Finding the biaxial strain in the (110) plane that gives RbCdF3 (cubic perovskite) the wanted mean nearest-neighbour distance

At which biaxial strain in the (110) plane does RbCdF3 (cubic perovskite) have a mean nearest-neighbour distance of 2.441 Å? We accept a deviation of 0.002 Å. The calculations use RPBE in GPAW 26.7.0. Only the settings -2.25, -1.5, -0.75 and 0 % can be used for the runs.

At -1.5 %, the first run gives 2.452 Å.

The value so far is too high. Since stretching a crystal usually moves its atoms apart, we move to -2.25 %. It gives 2.441 Å. That meets the target of 2.441 Å. No more runs are needed.